The aim was to find which of 12 films that contain scandium had an ionisation energy of 4.454 eV, within 0.100 eV. The ionisation energy was calculated for one candidate at a time with PBE in CP2K 2026.2.

The band gap of each candidate was known from earlier calculations and is listed below.

| candidate | crystal structure | film | band gap (eV) |
|---|---|---|---|
| ScPO4(100) | I-4 | 5.7 Å | 4.682 |
| ScGaIn2N4(010) | – | 9 Å, Ga at the surface | 0.153 |
| Sc2AlInN4(11-20) | P3m1 | 3.5 Å | 1.822 |
| ScAlO3(11-20) | R-3 | 5.1 Å | 3.213 |
| YScInN3(010) | Imm2 | 4.7 Å | 1.395 |
| ScAlB2N4(010) | – | 10 Å, Sc at the surface | 1.499 |
| Sc3AlN4(010) | C2/m | 6.2 Å | 1.101 |
| ScGaO3(100) | C2/m | 19.0 Å | 3.345 |
| ScAlInN3(001) | – | 13 Å, In at the surface | 0.349 |
| YScAlInN4(010) | Cm | 3.5 Å | 1.615 |
| ScTaO4(001) | P2/c | 7.7 Å | 3.073 |
| Sc2O3(0001) | R-3c | 4.8 Å | 2.531 |

Earlier results for films that contain scandium showed that those with a larger band gap mostly had a higher ionisation energy. This guided the choice of candidates.

The first calculation, for YScAlInN4(010), gave an ionisation energy of 4.058 eV. This was too low, so a crystal with a larger band gap came next: Sc2AlInN4(11-20), with a band gap of 1.822 eV. It gave 4.498 eV. This crystal satisfied the target within the tolerance, and no further candidates were checked.